We searched among 10 crystals of space group C2 for one with a band gap of 4.148 eV, within 0.200 eV, calculating the band gap with PBE in CP2K 2026.2 for one candidate at a time. The table below lists the mean nearest-neighbour distance of each candidate, as known from earlier calculations.

| candidate | mean nearest-neighbour distance (Å) |
|---|---|
| Ti3Sn3S2O2 | 2.273 |
| Li2Al2TeSe3 | 2.486 |
| MgZn4CdO6 | 2.022 |
| Hf2SiGeO8 | 1.734 |
| ZrSiGe2O8 | 1.727 |
| LaYTaNbO8 | 1.973 |
| Li4YTaO6 | 2.050 |
| ZnHg2Te3 | 2.726 |
| Ti2VCN2 | 2.066 |
| Ti2RuSeS2 | 2.434 |

Since earlier results for crystals of space group C2 show that a smaller band gap is mostly found where the mean nearest-neighbour distance is larger, the search was directed accordingly. The first candidate, Ti2RuSeS2, gives a band gap of 0.000 eV. This is below the target, so we turned to a crystal with a smaller mean nearest-neighbour distance, namely ZrSiGe2O8 (1.727 Å), which gives 4.230 eV. The crystal thus meets the target of 4.148 eV within the tolerance and is the one the search was aimed at.